This search goes through 8 crystals that contain yttrium to find a band gap of 2.90 eV, within 0.10 eV. We calculate the band gap with PBE in Quantum ESPRESSO for one crystal at a time. The table below lists the mean atomic mass of each candidate, which is already known:

```
candidate            mean atomic mass (u)
BaYAs (I4/mmm)                        100
YH2F (P4/mmm)                          27
Y2Sc4AlInN8 (P-1)                      38
Y2Si3N4O3 (P-42_1m)                    31
BaCaYTaO6 (F-43m)                      54
YAlN2 (C2/m)                           36
YAlSi2O7 (C2/m)                        26
YGaH2O4 (Pm)                           28
```

The choice follows a trend from earlier results for crystals that contain yttrium: those with a higher mean atomic mass mostly have a smaller band gap.

The first candidate, YGaH2O4, gives 3.16 eV.

Too high, so we pick a crystal with a higher mean atomic mass, namely Y2Si3N4O3 at 31 u. It yields 2.85 eV.

So the search ends here, with the crystal it looks for.